Which of 8 point defects in crystals that contain oxygen has a maximum gap near the Fermi level of 2.897 eV, within 0.060 eV? The maximum gap near the Fermi level is calculated with SOGGA in VASP 6.6.1, one candidate at a time. The distance to the site's neighbours of each candidate is known from earlier calculations and is listed in the following table.

```
candidate,crystal structure,defect,mean distance to neighbours (Å)
HfNb3O6,R-3,"Zr-doped, cell of 40 atoms",2.0971
ZrO2,P2_1/c,"Ni-doped, cell of 24 atoms",2.0786
TiO2,P4_2/mnm,"Pt-doped, cell of 24 atoms",1.9926
HfSiO4,I4_1/amd,"Ru-doped, cell of 48 atoms",2.2017
SrTiO3,I4/mcm,"As-doped, cell of 40 atoms",1.8535
MgO2,Pa-3,"Se-doped, cell of 48 atoms",1.8227
AlCuO2,P6_3/mmc,25% Pb,2.3072
Ba2SnO4,I4/mmm,"Bi-doped, cell of 35 atoms",2.1896
```

The choice is guided by earlier results for point defects in crystals that contain oxygen, in which the maximum gap near the Fermi level is mostly smaller where the distance to the site's neighbours is larger.

A first calculation is made for As-doped SrTiO3, giving 2.092 eV.

Too low a value calls for a smaller distance to the site's neighbours, and Se-doped MgO2, with 1.8227 Å, is calculated next, yielding 2.932 eV.

The target, 2.897 eV, is met by this crystal, which is therefore the one sought.